### Locating the biaxial strain in the (100) plane at which Zr3TiO8 (C222) reaches a set density

The aim is to find the biaxial strain in the (100) plane at which Zr3TiO8 (C222) has a density of 4.69 g/cm³, to within 0.01 g/cm³. Calculations use PBEsol in VASP 6.6.1. We can run the calculation at -2.25, -1.5, -0.75 and 0 %, but not at any other setting.

Starting from 0 %, the calculation returns 4.61 g/cm³.
The value so far is too low. Since stretching a crystal usually lowers its density, the next run moves to -1.5 %. It gives 4.66 g/cm³.
A straight line through the last two runs reaches the target at about -2.40 %. The nearest available setting is -2.25 %, which gives 4.69 g/cm³.
That meets the target of 4.69 g/cm³ within the tolerance. The search ends after three runs.

Every run described above appears in the following table, in order of execution.

| strain (%) | density (g/cm³) |
|---|---|
| 0 | 4.61 |
| -1.5 | 4.66 |
| -2.25 | 4.69 |